How the electron affinity of Bi4Te3S3 (single layer) depends on biaxial strain in its plane: status of the search

This part concerns Bi4Te3S3 (single layer). Using PBE+D3(BJ) calculations in VASP, I search for the biaxial strain in its plane at which its electron affinity is 5.132 eV, give or take 0.010 eV. For the structures I used geometries previously relaxed with PBEsol. For this question I am limited to the settings 0, +0.8, +1.6 and +2.4 %, and I cannot place runs between them.

At 0 % I get 4.962 eV. First run: extreme setting, value too low. Remaining settings lie on one side. Run at +1.6 % gives 5.130 eV. This is within the tolerance, so I stopped the search after two runs.